Which of 11 crystals of space group Cm has a band gap of 0.85 eV, within 0.08 eV? The band gap is calculated with PBEsol in VASP 6.6.1, one candidate at a time. Before these calculations, the structures had been relaxed with PBE. The table below gives the known mean atomic mass of each candidate.

| candidate | mean atomic mass (u) |
|---|---|
| AlIn3P4 | 61.9 |
| Hf2Si3GeN8 | 44.7 |
| VW2Si5Ge | 70.2 |
| SiSnC | 52.9 |
| FeNiPt | 103.2 |
| HfTiO4 | 48.4 |
| Al5In2As6P | 60.4 |
| Zn2Al3GaO8 | 29.2 |
| HfTi2Si3C6 | 35.9 |
| CrW2N3 | 76.9 |
| Cs5AgSe2S | 106.9 |

The choice is guided by a trend seen earlier for crystals of space group Cm. Those with a higher mean atomic mass mostly show a smaller band gap.

First calculated: Al5In2As6P, giving 0.94 eV.

The result is too high. We move to a crystal with a higher mean atomic mass, AlIn3P4 (61.9 u), which gives 0.87 eV.

Since this lies within the tolerance, the search ends with this crystal.